For Cs2O (R-3m), a mean nearest-neighbour distance of 2.809 Å is targeted, with a tolerance of 0.006 Å. The pressure is varied, and each setting is calculated with r2SCAN in GPAW. The available runs cover the settings 0, 2, 4 and 6 GPa. No other setting can be run.

The first run, at 0 GPa, gives 2.859 Å. It is known that pressure usually brings the atoms closer together. With the current value too high, this fixes the side on which the next setting lies. The run at 4 GPa gave 2.766 Å. A straight line through the last two runs reaches the target at about 2.2 GPa. The nearest available setting is 2 GPa, which gives 2.806 Å. This result lies within the tolerance, so the search ends here.